Which of 11 point defects in crystals that contain carbon has a defect formation energy of 2.7 eV, within 0.1 eV? The defect formation energy is calculated with LDA in CP2K 2026.2, one candidate at a time.

Earlier calculations give the maximum shift of a host atom of each candidate, as listed below.

| candidate | crystal structure | defect | max. shift of a host atom (Å) |
|---|---|---|---|
| C | R-3m | O interstitial, cell of 33 atoms | 0.170 |
| Si2C3 | I-4m2 | C vacancy (site 4 of 4), cell of 49 atoms | 0.219 |
| Si2GeSnC2 | Cm | Ge vacancy, cell of 35 atoms | 0.420 |
| Si2GeC | P-4m2 | C-on-Si antisite, cell of 32 atoms | 0.328 |
| Si5Ge2SnC4 | Cm | Si vacancy (site 2 of 5), cell of 23 atoms | 1.862 |
| Si5Ge3SnC3 | Cm | Si vacancy (site 1 of 5), cell of 23 atoms | 0.855 |
| Si4GeC3 | P-4m2 | F interstitial, cell of 33 atoms | 1.565 |
| Ti5CN4 | C2/m | N vacancy (site 1 of 2), cell of 29 atoms | 0.108 |
| MoSiC2 | P6_3mc | C interstitial, cell of 33 atoms | 0.682 |
| Si2C | P3m1 | C vacancy (site 2 of 2), cell of 23 atoms | 0.176 |
| SiC | P6_3mc | Si vacancy (site 3 of 3), cell of 47 atoms | 0.295 |

For point defects in crystals that contain carbon, earlier results show that the defect formation energy is mostly lower when the maximum shift of a host atom is larger, so the next candidate is chosen with that in mind. The search starts with the Ge vacancy in Si2GeSnC2, which gives 1.2 eV. The value falls short, so the next candidate has a smaller maximum shift of a host atom: the N vacancy in Ti5CN4 (0.108 Å), giving 3.4 eV. The last two results, joined by a straight line, suggest a maximum shift of a host atom of about 0.207 Å. Among the remaining crystals, the C vacancy in Si2C3 at 0.219 Å is closest. It gives 3.4 eV. The result is too high. Next is the C-on-Si antisite in Si2GeC, whose maximum shift of a host atom is larger at 0.328 Å, and it gives 2.7 eV. Its result matches the target of 2.7 eV within the tolerance, and the search stops after four runs.